Can one of 14 crystals that contain barium reach an elastic constant C33 of 215.7 GPa? A match within 10.0 GPa counts. We test candidates one after another with PBEsol, run in the unnamed code. Earlier calculations supply one number per candidate: its formation energy. The table gives these numbers.

| candidate | formation energy (eV/atom) |
|---|---|
| BaAs (P-6m2) | -1.033 |
| Ba5Ta2Nb2O15 (P-3m1) | -3.076 |
| BaSr3Sb2O (I4mm) | -1.639 |
| Ba3TiSn2O9 (P-3m1) | -2.616 |
| Ba2CrHgS4 (P4/mmm) | -1.229 |
| Ba2TaGaO6 (P4/mmm) | -2.805 |
| Ba2ZrPbO6 (P4/mmm) | -2.568 |
| Ba4CaO5 (I4/m) | -2.636 |
| Ba2Fe2Se2OF2 (I4/mmm) | -1.986 |
| Ba2ZrGeO6 (P4/mmm) | -2.815 |
| Ba2FeHgS4 (P4/mmm) | -1.158 |
| Ba2YNbO6 (P4/mmm) | -3.064 |
| Ba2RuPbO6 (P4/mmm) | -1.765 |
| Ba2ZrSnO6 (P4/mmm) | -2.854 |

A rule of thumb guides the next pick. In earlier results for crystals that contain barium, those with a higher formation energy mostly have a lower elastic constant C33. The search begins with BaSr3Sb2O. The calculation gives 60.2 GPa. That falls short. Next is Ba2TaGaO6, whose formation energy is lower at -2.805 eV/atom. The calculation yields 221.3 GPa. That is close enough to 215.7 GPa. The search among the crystals ends here.